For RhRu11 (Amm2), the question is which biaxial strain in the (010) plane gives a strain normal to the plane of −1.395 % within 0.200 %. It is answered with r2SCAN calculations, run in the unnamed plane-wave code. Calculations can be run only at the settings -2.4, -1.2, +1.2 and +2.4 %, so the answer has to be taken from among these values.

Starting at −2.4 %, the calculation gives 1.749 %. Here the value is too high, and a crystal that is stretched in a plane usually gets thinner across it. This points to +1.2 % as the next setting, which yields −0.716 %. A straight line through the last two runs reaches the target at about +2.2 %. The nearest available setting is +2.4 %, which gives −1.360 %. This is within the tolerance of the target, so the search ends after three runs.